Calculations with PBE in VASP 6.6.1 were used to find at which pressure the volume per atom of CaHfAl2O6 (Imm2) came to 9.6 Å³, within 0.1 Å³. The settings open to the runs were limited to 0, 4, 8 and 12 GPa.

The search began at 0 GPa, which gave 10.2 Å³. The value so far was too high. Since pressure lowers the volume per atom, the next run used 4 GPa, which gave 10.0 Å³. A straight line through the last two runs reached the target at about 12.0 GPa. The nearest available setting was 12 GPa, which gave 9.6 Å³. This met the target within the tolerance. In all, three runs were made.

All runs described above are listed below in the order in which they were carried out.

```
pressure (GPa)  volume per atom (Å³)
0                               10.2
4                               10.0
12                               9.6
```